The volume per atom of BaSi (Cmcm) depends on the pressure. Which pressure gives 29.16 Å³, within 0.06 Å³? PBEsol calculations in SIESTA are used to find out. Runs are available only at 0, 0.5, 1 and 1.5 GPa.

Starting at 0.5 GPa gives 29.93 Å³.
The value is too high, and pressure lowers the volume per atom. So 1 GPa comes next. It gives 29.56 Å³.
The last two runs, joined by a straight line, point to about 1.54 GPa. The closest available setting is 1.5 GPa, which gives 29.20 Å³.
That is close enough to 29.16 Å³. Search done after three runs.